Task: find the share of Pt replaced by Pd at which the volume per atom of FeCoNiPt (Pm) reaches 11.819 Å³, within 0.006 Å³. Calculations with PBEsol in VASP answer this. Permitted settings for the runs are 0, 33.3, 66.7 and 100 %. Intermediate values are not available.

Run 1 is at 33.3 %: 11.879 Å³. The value is above target. To find the direction, the next run is at 0 %: 11.920 Å³. A linear estimate from the last two runs puts the target at about 82 %. The run at 66.7 %, the closest setting, gives 11.821 Å³. That meets the target within the tolerance. The search stops here after three runs.